**Tuning the band gap of Cd2TeSe (P-4m2) through the share of Cd replaced by Zn**

To find the share of Cd replaced by Zn at which Cd2TeSe (P-4m2) has a band gap of 1.601 eV, within 0.030 eV, a series of HSE06 calculations was run in the unnamed plane-wave code. The geometries of the crystals come from an earlier relaxation with PBE. Runs can be performed at 0, 25, 50, 75 and 100 %, and at no settings in between.

The first run, at 0 %, gives 1.262 eV. The opening run sat at one end of the available settings, and the value it produced was too low. The remaining candidates all lie on one side, so 25 % comes next. Its result is 1.345 eV.

The direction was correct, but the step fell short. Continuing to 50 % gives 1.381 eV. Moving on in the same direction, the next run at 75 % yields 1.613 eV, as the previous step was not large enough. At 75 %, the calculation gives 1.613 eV, which meets the target of 1.601 eV. In total, four runs were needed.